## Search over biaxial strain in the (001) plane for a target Fermi velocity of ZrN (rock salt)

It is to be determined at which biaxial strain in the (001) plane the Fermi velocity of ZrN (rock salt) is 9.879 ×10⁵ m/s, with a tolerance of 0.030 ×10⁵ m/s. r2SCAN calculations in the unnamed code are used for this. Calculations can be carried out only at the following settings: -3, -1.5, 0, +1.5 and +3 %.

A first run was made at −1.5 %, giving 10.468 ×10⁵ m/s.

A second run at +1.5 % was needed, because the value was too high and one run alone gives no direction. It yielded 10.095 ×10⁵ m/s.

A straight line through the last two runs reaches the target at about +3.2 %. The nearest available setting, +3 %, was run next and gave 9.898 ×10⁵ m/s.

The tolerance is met, so the search is ended here.